# Finding the biaxial strain in its plane at which MoO2 (single layer) reached a chosen electron affinity

The question was at which biaxial strain in its plane MoO2 (single layer) would have an electron affinity of 5.779 eV, to within 0.030 eV. Calculations with PBEsol in the unnamed code were used to answer it. Calculations could be done only for the settings 0, +1, +2 and +4 %, and no values between or beyond these were available.

A first run was made at +2 %. It gave 5.910 eV. The value was above the target. Since one run could not show the direction, a second run was made at 0 %, which gave 5.636 eV. A linear estimate based on the last two runs gave about +1.0 %. The run at the nearest available setting, +1 %, gave 5.778 eV. Since this lay within the tolerance, no further runs were needed, and three runs had been made in total.